## Matching a target Young's modulus within crystals that contain gallium

This brief looks among 10 crystals that contain gallium for one with a Young's modulus of 55 GPa, with a tolerance of 9 GPa. Runs use SevenNet-0 in SevenNet, one candidate at a time.

For each candidate, the formation energy is already known from earlier calculations:

```
candidate          formation energy (eV/atom)
GaIn4Sb3As2 (Cm)                      -0.1598
GaMo4P2C (P-3m1)                      -0.3624
Sc6GaN7 (C2/m)                        -1.6918
GaN (zinc blende)                     -0.5122
Li3AlGa2S6 (C2/m)                     -0.9929
Sc8AlGaN10 (P-1)                      -1.6805
AlGaInN3 (P3m1)                       -0.5454
AlGa2In2As5 (R3m)                     -0.3126
Ga2CuAgTeSe3 (P1)                     -0.4191
Ga2In2SiO8 (C2/m)                     -1.9054
```

I rely on a trend from earlier results for crystals that contain gallium: those whose formation energy is higher mostly have a Young's modulus that is lower.

My first run is for Sc8AlGaN10. The Young's modulus is 278 GPa. The result is above the target. Next is GaIn4Sb3As2, whose formation energy is higher at -0.1598 eV/atom. It gives 37 GPa. Drawing a straight line through the last two points, I expect the target at a formation energy of roughly -0.2734 eV/atom. I pick AlGa2In2As5 (-0.3126 eV/atom) and get 56 GPa. The result is close enough to 55 GPa. I take this crystal as the answer.